The thickness of a film with (100) faces giving MgO (P4_2/mnm) an electron affinity of 2.405 eV (within 0.030 eV) is sought. Each run uses PBE in Quantum ESPRESSO. Runs are available only at 5.6, 8.3, 11.1 and 13.9 Å.

At 13.9 Å: 2.529 eV. Result of the first run is above the target. That run already sat at the limit of the range, so the search can only move one way. 8.3 Å gives 2.389 eV. This is within the tolerance around the target of 2.405 eV, so the search ends here after two runs.